Using LDA in SIESTA 5.4.2, we calculate the electron affinity of 11 sheets that contain tellurium one at a time until one comes to 4.0 eV, within 0.1 eV.

The following table summarises what earlier calculations tell us about the band gap of each candidate.

| candidate | form | band gap (eV) |
|---|---|---|
| GaTe | single layer | 1.631 |
| BaSb2Te4 | single layer | 0.860 |
| Sb2Te3 | 2 layers | 0.388 |
| GeSnBi4Te8 | 2 layers | 0.512 |
| Sb4Te5Se | single layer | 0.605 |
| In2Te5 | single layer | 1.080 |
| Bi4Te3Se3 | 2 layers | 0.482 |
| PbBi2Te4 | 2 layers | 0.566 |
| GaGeTe | single layer | 1.006 |
| MnBi2Te4 | single layer | 0.497 |
| Cr2SiGeTe6 | single layer | 0.218 |

Earlier results for sheets that contain tellurium show that those with a larger band gap mostly have a smaller electron affinity, and we use this to guide the choice. The first candidate is GeSnBi4Te8, and its electron affinity comes out as 4.5 eV. Too high, so we move to a larger band gap and try In2Te5 (1.080 eV). Its result is 4.0 eV. With this result inside the tolerance, the search has found its crystal after two runs.